Which of 11 crystals of three elements has an isotopically pure lattice thermal conductivity at 300 K of 82.67 W/(m K), within 5.00 W/(m K)? The isotopically pure lattice thermal conductivity at 300 K is calculated with PET-OMAD-S in UPET 0.3.1, one candidate at a time.

From earlier calculations, each candidate has a known Debye temperature:

| candidate | elastic Debye temperature (K) |
|---|---|
| AlB3As4 (P-43m) | 510.5 |
| AlB3N4 (P-43m) | 1401.5 |
| AlIn3As4 (P3m1) | 249.2 |
| HfPdSi (half-Heusler) | 302.1 |
| Cd2HgTe3 (P3m1) | 140.0 |
| Si7GeC8 (F-43m) | 1026.5 |
| Al5SbAs4 (Imm2) | 343.2 |
| AlIn3P4 (P3m1) | 314.8 |
| ScB3N4 (P-43m) | 1019.1 |
| AlIn3Sb4 (P3m1) | 203.8 |
| InAlN2 (P3m1) | 510.4 |

Earlier results for crystals of three elements show that those with a higher Debye temperature mostly have a higher isotopically pure lattice thermal conductivity at 300 K. This guides the choice.

The first candidate is Cd2HgTe3, and its isotopically pure lattice thermal conductivity at 300 K comes out as 1.45 W/(m K). Since the result falls short of the target, InAlN2 follows, with a higher Debye temperature of 510.4 K, and yields 79.26 W/(m K). With a result matching 82.67 W/(m K), this crystal is the one looked for. It took two runs.